The task is to find, among 12 crystals of four elements, a crystal with a maximum zone-centre phonon frequency without LO shift of 758.85 cm⁻¹, to within 20.00 cm⁻¹. Each candidate is calculated separately with SevenNet-l3i5 in SevenNet.

The mean atomic mass of every candidate is known beforehand and is shown below.

| candidate | structure | mean atomic mass (u) |
|---|---|---|
| Na2TaNbO6 | R-3 | 41.6 |
| Mg2HfTiO6 | P4/mmm | 37.1 |
| Fe3NiPtIr | P4mm | 102.3 |
| Ba2ZrSnO6 | Fm-3m | 58.1 |
| Zr2HfCrN4 | R3m | 58.6 |
| Zr2HfTaMo2 | Imm2 | 122.3 |
| LaYHf2O7 | Imma | 63.3 |
| HfTi2Pb3Se9 | Cmmm | 107.1 |
| MoGeH2O6 | R-3 | 26.7 |
| Mg2TiSnO6 | P4mm | 31.1 |
| NbWSiC | R3m | 79.2 |
| LiTa2AgO6 | R3 | 57.3 |

Earlier results for crystals of four elements show that those with a higher mean atomic mass mostly have a lower maximum zone-centre phonon frequency without LO shift. We use this to guide the choice.

We start the search with NbWSiC and obtain 572.54 cm⁻¹.

The result falls short of the target. So we look for a lower mean atomic mass and take Zr2HfCrN4, with 58.6 u. Its result is 489.46 cm⁻¹.

The rule of thumb fails for Zr2HfCrN4. Its result lies further from the target, so the mean atomic mass does not tell the whole story. We go on. We are below the target, so the next crystal should have a lower mean atomic mass. Mg2TiSnO6 fits, with 31.1 u, and gives 828.91 cm⁻¹.

A straight line through the last two results puts the target at a mean atomic mass of about 36.8 u. Of the crystals left, Mg2HfTiO6 comes nearest, with 37.1 u. It gives 893.17 cm⁻¹.

With Mg2HfTiO6 we moved away from the target, not toward it. The mean atomic mass is a guide, not a rule, so the search continues. We are above the target, so the next crystal should have a higher mean atomic mass. LiTa2AgO6 fits, with 57.3 u, and gives 885.60 cm⁻¹.

That is too high, so next we pick a crystal with a higher mean atomic mass: Ba2ZrSnO6, at 58.1 u. It gives 759.18 cm⁻¹.

The result lies within the tolerance, so we have found the crystal we wanted after six runs.